**Strain along [100] under uniaxial stress and the transverse strain of Si2GeSn (Cm): locating a target value**

The task is to find the strain along [100] under uniaxial stress at which Si2GeSn (Cm) has a transverse strain of 0.38 %. A deviation of 0.04 % is allowed. Each run is a calculation with GFN1-xTB, done in tblite. A calculation is possible at -1, -0.5, +0.5 and +1 %, but at no other setting.

The first run is at +0.5 %. It gives −0.18 %.

The value so far is too low. We know that a crystal that is stretched in one direction usually shrinks across it. So the next setting is −1 %, on the side this points to. It gives 0.36 %.

The result lies within the tolerance. We are done after two runs.